The task is to find the biaxial strain in the (0001) plane at which WMo3N4 (P6_3mc) has an in-plane stress of 11.408 GPa. A result within 1.000 GPa counts. We use r2SCAN in the unnamed code. The answer must come from the settings we can actually run. Those are -2, -1, +1 and +2 %, and only those.

We start at +1 %. The result is 5.738 GPa.

Physics tells us that more stretching needs more tensile stress. The value is too low, so we step to +2 %. The result is 10.716 GPa. This is within the tolerance, and the search ends. In total we made two runs.